## A search among crystals that contain silicon for a given minimum direct gap

The following question is considered: which of 11 crystals that contain silicon has a minimum direct gap of 1.2 eV, within 0.2 eV? The minimum direct gap is obtained with G0W0@PBE in VASP 6.6.1, one candidate after another. All calculations were performed on structures that had been relaxed with PBE beforehand.

For all candidates the mean atomic mass is known in advance. The values are given in the following table.

| candidate | structure | mean atomic mass (u) |
|---|---|---|
| GeSiC2 | P6_3mc | 31.18 |
| Si3SnC4 | P3m1 | 31.38 |
| Si3GeO8 | C2/m | 23.74 |
| Sc2Si2O7 | C2/m | 23.46 |
| ZrSiC2 | P6_3mc | 35.83 |
| TiSiO4 | Cmmm | 23.32 |
| BaSc2Si2 | P4mm | 56.68 |
| HfSiC2 | P6_3mc | 57.65 |
| TiSiC2 | P6_3mc | 24.99 |
| HfSi4C5 | P3m1 | 35.09 |
| Si3PbC4 | P3m1 | 42.44 |

The choice is guided by a trend seen in earlier results for crystals that contain silicon: among them, a higher mean atomic mass mostly goes with a smaller minimum direct gap. A value of 1.7 eV results for TiSiC2, the first candidate. The value is too high. The next candidate is therefore GeSiC2, whose mean atomic mass is higher, at 31.18 u, and for which 4.5 eV is obtained. Against the expectation from the rule of thumb, the value for GeSiC2 lies further from the target. It follows that the mean atomic mass is not all that matters, and further candidates are examined. A crystal with a higher mean atomic mass is needed because the last value is too high. The choice falls on BaSc2Si2 (mean atomic mass 56.68 u), which gives 1.3 eV. The result lies within the tolerance of the target, so this is the crystal that was looked for, and the search is concluded after three runs.